This memo sets out a search for the biaxial strain in the (0001) plane giving SiC (P6_3mc) a mean nearest-neighbour distance of 1.914 Å within 0.001 Å, using RPBE calculations in SIESTA 5.4.2. Calculations can only be run at the following settings: 0, +0.8, +1.6 and +2.4 %.

At 0 % the result is 1.906 Å.

Because stretching a crystal usually moves its atoms apart, a value that is too low points towards +1.6 %. That setting is run next and yields 1.917 Å.

The last two runs, joined by a straight line, point to about +1.16 %. The run at +0.8 %, the nearest available, gives 1.914 Å.

This meets the target of 1.914 Å within tolerance. The search is complete after three runs.

For reference, all runs are tabulated below in chronological order.

```
strain (%)	mean nearest-neighbour distance (Å)
0	1.906
1.6	1.917
0.8	1.914
```